# Search among crystals that contain boron for a target band gap

Using LDA in ABINIT 10.8.3, we calculate the band gap of 9 crystals that contain boron one by one until one reaches 1.89 eV within 0.08 eV. The crystal structures were relaxed beforehand with PBE+D3(BJ).

Known mean atomic masses of the candidates:

<table>
<tr><th>candidate</th><th>mean atomic mass (u)</th></tr>
<tr><td>GaBAsN (P-6m2)</td><td>42</td></tr>
<tr><td>Al2GaB3N6 (Amm2)</td><td>20</td></tr>
<tr><td>AlBAs2 (P-3m1)</td><td>47</td></tr>
<tr><td>AlBAs2 (P-6m2)</td><td>47</td></tr>
<tr><td>AlBP2 (P-3m1)</td><td>25</td></tr>
<tr><td>InB7N8 (Amm2)</td><td>19</td></tr>
<tr><td>AlBN2 (P-3m1)</td><td>16</td></tr>
<tr><td>AlB3N4 (Imm2)</td><td>14</td></tr>
<tr><td>AlB3PN3 (Pmm2)</td><td>17</td></tr>
</table>

In earlier results for crystals that contain boron, the band gap is mostly smaller where the mean atomic mass is higher. This is used to pick candidates.

1. Run 1, AlBAs2 (P-3m1): 0.00 eV.
2. This is too low, so next is a crystal with a lower mean atomic mass: Al2GaB3N6, with 20 u. It gives 1.91 eV.

This crystal fits the target within tolerance, so the search stops here.